At which biaxial strain in the (111) plane does the mean nearest-neighbour distance of ZrN (rock salt) reach 2.304 Å, within 0.001 Å? Calculations with MACE-MPA-0 in MACE 0.3.16 answer this. Values are available at -2.4, -1.6, -0.8 and 0 %. Other settings have no entries.

The first run, at -2.4 %, gives 2.286 Å. The current value is too low. The next setting is -0.8 %, because stretching a crystal usually moves its atoms apart. The result is 2.298 Å.

A linear estimate places the target at about 0.00 %. So the next run is at 0 %, which gives 2.305 Å. This matches the target of 2.304 Å within the tolerance. The search stops after three runs.